We search 13 crystals of space group Immm for one with a formation energy of -3.1001 eV/atom, within 0.1000 eV/atom. One candidate at a time is calculated with PBEsol in VASP. Before choosing, we collect what is already known. Earlier calculations provide the mean nearest-neighbour distance for each candidate:

| candidate | mean nearest-neighbour distance (Å) |
|---|---|
| Sc2HfN3 | 2.22 |
| Zr3SiO8 | 1.92 |
| CsKAg2O2 | 2.29 |
| In2Pd | 2.85 |
| Ta2Nb3C5 | 2.22 |
| HfTiTa2O8 | 2.02 |
| Hf2TiV2N5 | 2.10 |
| YScB4 | 2.10 |
| Ga2InN3 | 2.11 |
| Cd3Se2S | 2.75 |
| Sc2Ga2InN5 | 2.16 |
| MnCo5NiPt | 2.50 |
| K2PdO2 | 2.26 |

Earlier results for crystals of space group Immm show that those with a larger mean nearest-neighbour distance mostly have a higher formation energy. This rule guides the choice of the next candidate. We start with CsKAg2O2, which gives -0.8005 eV/atom. To lower the result, we choose a smaller mean nearest-neighbour distance. The candidate Zr3SiO8 (1.92 Å) gives -3.2193 eV/atom. Linear estimate: a mean nearest-neighbour distance of about 1.94 Å. Nearest candidate left: HfTiTa2O8, with 2.02 Å. Result: -3.0408 eV/atom. The target is met by HfTiTa2O8, with -3.0408 eV/atom.